Among 11 crystals that contain bismuth, one is sought whose mean nearest-neighbour distance is 2.04 Å within 0.03 Å. Calculations with PET-OMat-S in UPET are run on one candidate after another.

The candidates and their known mean atomic mass are as follows.

```
candidate   structure  mean atomic mass (u)
Al2InBi3       P6/mmm                132.62
AlGaBi2           R3m                128.67
Ni4Bi3AsP4         P1                 88.38
NbAlBi             Cc                109.62
BaAgBi       P6_3/mmc                151.39
MgZn5Bi4        P-42m                118.71
CuBi        NiAs type                136.26
LaAl2BiO6    P4_2/mcm                 49.78
InBiTeS2         Imm2                103.10
Na2LaBiSb      P4/nmm                103.13
Sc2InBi3        P-6m2                138.61
```

We can use a trend seen before in crystals that contain bismuth: a higher mean atomic mass mostly comes with a larger mean nearest-neighbour distance. It points to the next candidate.

Candidate one is Sc2InBi3, which gives 3.04 Å. That is above the target. A crystal with a lower mean atomic mass should help, so LaAl2BiO6 (49.78 u) is next, giving 2.04 Å. That matches 2.04 Å within the tolerance, so this is our crystal.